**A screen of crystals of space group Cm that contain tellurium for a chosen band gap**

Among 11 crystals of space group Cm that contain tellurium, we searched for one with a band gap of 1.30 eV, within 0.04 eV, calculating the band gap with PBEsol+D3(BJ) in GPAW for one candidate at a time. The calculations were carried out on structures relaxed with PBEsol. The table below gives the known mean atomic mass of each candidate.

| candidate | mean atomic mass (u) |
|---|---|
| Zn10TeSe8S | 72.26 |
| Zn3CdHgTe5 | 114.71 |
| MgZn2Al3Sb3Te3 | 82.01 |
| BiSbTe2Se2 | 123.98 |
| Hg10TeSe8S | 139.87 |
| Mg2Cd4Te5Se | 101.27 |
| Mg3Cd3Te5Se | 93.93 |
| Mg5CdTe5Se | 79.24 |
| Mg3ZnCd2Te6 | 94.06 |
| Mg2ZnAl3Sb3Te3 | 78.58 |
| MgZn2CdTe4 | 97.23 |

Candidates were chosen according to earlier findings for crystals of space group Cm that contain tellurium, in which a higher mean atomic mass mostly accompanied a smaller band gap.

The calculation for Mg2ZnAl3Sb3Te3, the first candidate, yielded 1.39 eV. To lower the result, we selected MgZn2Al3Sb3Te3, whose mean atomic mass of 82.01 u was higher, and obtained 1.38 eV. Since the value exceeded the target, the next candidate was chosen with a higher mean atomic mass. The calculation for Mg3Cd3Te5Se (93.93 u) yielded 1.38 eV. The value lay above the target, and the search moved to a higher mean atomic mass. The candidate MgZn2CdTe4, with a mean atomic mass of 97.23 u, gave 1.18 eV. The result fell short of the target, so a candidate with a lower mean atomic mass was calculated next. For Mg3ZnCd2Te6, with 94.06 u, the result was 1.31 eV. This value fell within the tolerance, so the crystal was accepted and the search was concluded.